The task is to find the pressure at which the density of HfCd4SnO8 (P2/m) reaches 7.926 g/cm³, within 0.020 g/cm³. We answer this with SevenNet-l3i5 calculations in SevenNet 0.13.0. In this workflow the setting can take the values 0, 2.5, 5 and 7.5 GPa and nothing in between.

The first run, at 0 GPa, gives 7.788 g/cm³. So far the result is too low, and pressure raises the density. The search therefore moves to 5 GPa, on the side that corrects this, and obtains 8.069 g/cm³. A linear estimate based on the last two runs points to about 2.5 GPa. At 2.5 GPa, the closest setting available, we obtain 7.934 g/cm³. That is close enough to 7.926 g/cm³ to fall within the tolerance, and the search stops after three runs.